**Searching crystals that contain scandium for a wanted elastic constant C11**

In this exercise, the elastic constant C11 of 10 crystals that contain scandium is calculated one at a time with PET-MAD-S 1.6 in UPET until one comes within 10.0 GPa of 113.1 GPa.

Earlier calculations give the formation energy of each candidate, listed in the table below.

| candidate | formation energy (eV/atom) |
|---|---|
| ScZn2CuS4 (I-42m) | -1.18 |
| Sc3InN4 (R-3m) | -1.65 |
| ScAuHg2 (Heusler) | -0.35 |
| Sc2AgSiN4 (P-6m2) | -0.90 |
| Sc2AlGaN4 (R3m) | -1.49 |
| ScGaAs2 (R-3m) | -0.66 |
| ScV2IN2 (P-6m2) | -0.86 |
| Sc2Zr2Al3 (P6/mmm) | -0.43 |
| Sc2AlN3 (P-3m1) | -1.93 |
| NaScAg2As2 (P-62m) | -0.63 |

Among crystals that contain scandium, earlier results show that a higher formation energy mostly goes with a lower elastic constant C11. We use this to choose the next candidate.

The search begins with Sc2AlN3, whose elastic constant C11 is 445.0 GPa. Too high. A higher formation energy is needed, so ScGaAs2 (-0.66 eV/atom) is next, giving 134.7 GPa. A straight line through the last two results puts the target at a formation energy of about -0.57 eV/atom. Among the candidates left, NaScAg2As2 comes nearest (-0.63 eV/atom), and it gives 114.4 GPa. Since the result lies within the tolerance, the search is over and this crystal is the one sought.